# Tuning the mean nearest-neighbour distance of GeO2 (rutile) by varying the pressure

The question was at which pressure GeO2 (rutile) would have a mean nearest-neighbour distance of 1.867 Å, to within 0.001 Å. Calculations with rigid-ion Morse in LAMMPS were used to answer it. For this question, the available settings were 0, 2.5, 5, 7.5 and 10 GPa, and each run used one of these values.

A first run was made at 0 GPa. It gave 1.896 Å. At this point the value was too high. From physics, pressure usually brings the atoms closer together. Following this, 5 GPa was run next and gave 1.880 Å. From a straight line through the two most recent runs, the target lay at about 9.1 GPa. The next run was made at 10 GPa, the nearest available setting, and gave 1.867 Å. This result was close enough to the target of 1.867 Å, and the search was stopped after three runs.